A target substitution energy among sulfur-doped crystals that contain nitrogen

We want a crystal among 8 sulfur-doped crystals that contain nitrogen whose substitution energy is 4.55 eV to within 0.04 eV. Each candidate is calculated separately with PBEsol in GPAW 26.7.0. From earlier calculations, the candidates have the following distances to the site's neighbours:

```
candidate  crystal structure                     defect  mean distance to neighbours (Å)
MoN                   P6_3mc  S-doped, cell of 32 atoms                           2.3482
HfN                rock salt  S-doped, cell of 32 atoms                           2.4367
TiN                rock salt  S-doped, cell of 32 atoms                           2.3143
Ge3N4                  I-43d  S-doped, cell of 28 atoms                           2.2534
Si2GeN4                 Imma  S-doped, cell of 28 atoms                           2.2222
SiGe5N8                   Pm  S-doped, cell of 28 atoms                           2.2258
ZrN                rock salt  S-doped, cell of 32 atoms                           2.4600
Si3N4                   P31c  S-doped, cell of 28 atoms                           2.1778
```

Earlier results for sulfur-doped crystals that contain nitrogen show that those with a larger distance to the site's neighbours mostly have a lower substitution energy. This guides the choice. The first candidate is S-doped Ge3N4, with a substitution energy of 2.51 eV. Since the value falls short of the target, we pick S-doped Si3N4, with a smaller distance to the site's neighbours of 2.1778 Å. Its result is 4.56 eV. This crystal is the match, and the search concludes.